For MgCuPCl (Pmm2), the aim is a Fermi velocity of 4.843 ×10⁵ m/s within 0.010 ×10⁵ m/s, reached by varying the strain along [100] under uniaxial stress. The runs use PBEsol in GPAW. A relaxation with PBE preceded these calculations and supplied the crystal structures. Calculations are available only at the settings -1.5, -0.75, 0, +0.75 and +1.5 %.

The opening run is made at 0 % and gives 4.737 ×10⁵ m/s. To learn which way to move from a value below the target, a second calculation is carried out at −1.5 %. It gives 4.840 ×10⁵ m/s. This is within the tolerance, and the search ends after two runs.